# Which of the crystals that contain selenium has the wanted density?

Using PBEsol+D3 in GPAW, we calculate the density of 16 crystals that contain selenium one at a time until one comes to 5.871 g/cm³, within 0.100 g/cm³.

The mean atomic mass needs no new calculation. The values for all candidates are these:

```
candidate	mean atomic mass (u)
Ga2TeSe (P3m1)	87
ZnAlAsSe (R3m)	62
MgSe (rock salt)	52
ZnSe (zinc blende)	72
BeSe (zinc blende)	44
GaTlTeSe (R3m)	120
SiSe2 (Pa-3)	62
Mg3Te2Se (I-4m2)	68
Ga4Se3S (P3m1)	68
Zn3Te2Se (I-4m2)	88
LiSe2ClO2 (Imm2)	39
InBiTeSe2 (R3m)	122
InSe (R3m)	97
BiSbTe2Se (R3m)	133
Cd3Te2Se (I-4m2)	112
MgCdSe2 (I-42d)	74
```

To choose the next candidate, we rely on a trend seen in earlier results for crystals that contain selenium: a higher mean atomic mass mostly comes with a higher density.

For the first candidate, SiSe2, the calculation gives 5.474 g/cm³. The result is below the target, so we pick a crystal with a higher mean atomic mass. ZnSe, at 72 u, gives 5.535 g/cm³. A linear estimate from the last two results places the target near a mean atomic mass of 127 u. The closest remaining candidate is InBiTeSe2, at 122 u, which gives 7.501 g/cm³. Going by a linear estimate through the last two results, the target lies at a mean atomic mass near 81 u. Among the remaining crystals, Ga2TeSe is closest with 87 u, and it gives 5.469 g/cm³. A straight line through the last two results puts the target at a mean atomic mass of about 94 u. Of the candidates left, InSe comes nearest (97 u), and it gives 5.795 g/cm³. This is the crystal we were looking for, and the search ends here.